The question is which of 12 crystals of the Cu3Au type that contain platinum reaches a lattice parameter a of 4.057 Å, with a tolerance of 0.020 Å. CHGNet 0.3.0 calculations in the chgnet package test one candidate at a time. The known mean atomic masses of the candidates are listed below.

```
candidate  mean atomic mass (u)
NiPt3                    160.98
Au3Pt                    196.50
TiPt3                    158.28
Ag3Pt                    129.67
Pt3Pb                    198.11
Ni3Pt                     92.79
VPt3                     159.05
FePt3                    160.27
AuPt3                    195.55
AlPt3                    153.06
Cu3Pt                     96.43
MnPt3                    160.04
```

Within crystals of the Cu3Au type that contain platinum, mean atomic mass and lattice parameter a mostly rise together in earlier results, with a higher mean atomic mass giving a larger lattice parameter a. This guides which candidate comes next.

The first calculation, for AlPt3, gives 3.925 Å.

Too low, so the search moves to a higher mean atomic mass. AuPt3, at 195.55 u, gives 4.029 Å.

The value falls short, so the next candidate has a higher mean atomic mass: Pt3Pb (198.11 u), giving 4.133 Å.

Since the value is too high, Au3Pt follows, with its lower mean atomic mass of 196.50 u. The result is 4.117 Å.

Going by the results so far and the rule that guided the search, the wanted crystal should have a mean atomic mass between 195.55 u and 196.50 u. None of the untried candidates lies in that range, so the search ends here. The closest result came from AuPt3, with 4.029 Å.